## Strain along the line at right angles to a shortest lattice vector under uniaxial stress as a control on the minimum direct gap of WS2 (single layer)

For WS2 (single layer), we search for the strain along the line at right angles to a shortest lattice vector under uniaxial stress that yields a minimum direct gap of 1.907 eV within 0.005 eV, running PBE calculations in FLEUR. Before these calculations, the crystal structures had been relaxed with PBEsol. Runs are available at 0, +0.5, +1 and +2 % and at no other settings.

We begin at 0 % and obtain 1.950 eV. With the first run at the edge of the range and its value too high, every remaining candidate lies on one side. The search turns to +1 % and obtains 1.895 eV. The target lies between the results at 0 % and +1 %, so the next run is at +0.5 %, between them. It gives 1.922 eV. Between the adjacent settings +0.5 % and +1 %, the result passes through 1.907 eV, but neither setting comes within the tolerance. Of the two, +1 % lies closer, giving 1.895 eV. Interpolating linearly, the target corresponds to roughly +0.78 %.